# Finding a target density among crystals that contain iron

The runs below search 13 crystals that contain iron for one whose density is 3.96 g/cm³, allowing 0.40 g/cm³ either way. Each run covers one candidate and uses PBE in VASP.

The search uses the mean atomic mass of each candidate, already known and given in this table.

| candidate | mean atomic mass (u) |
|---|---|
| Fe3Co2 (P3m1) | 57.08 |
| Fe2Pt (P6_3/mmc) | 102.26 |
| Cd3Fe (Cu3Au type) | 98.27 |
| NaFeCl3 (cubic perovskite) | 37.04 |
| FeCo4 (I4/m) | 58.32 |
| AlFe4 (Pm-3m) | 50.07 |
| FeP3 (Cu3Au type) | 37.19 |
| SrFeO4 (P-6m2) | 34.58 |
| BaFeO3 (cubic perovskite) | 48.23 |
| FeCl (Pmma) | 45.65 |
| AlFe3B (Pm-3m) | 41.07 |
| Fe3Os (Cu3Au type) | 89.44 |
| AlFe (Cccm) | 41.41 |

Earlier results for crystals that contain iron show that those with a higher mean atomic mass mostly have a higher density. This guides the choice of candidates. The search starts with Fe3Os, whose density turns out to be 13.10 g/cm³. That is above the target. The next candidate therefore has a lower mean atomic mass: NaFeCl3, at 37.04 u, which gives 2.63 g/cm³. A linear estimate from the last two results places the target near a mean atomic mass of 43.70 u. The closest remaining candidate is FeCl, at 45.65 u. It gives 3.73 g/cm³. This crystal meets the target of 3.96 g/cm³, which ends the search.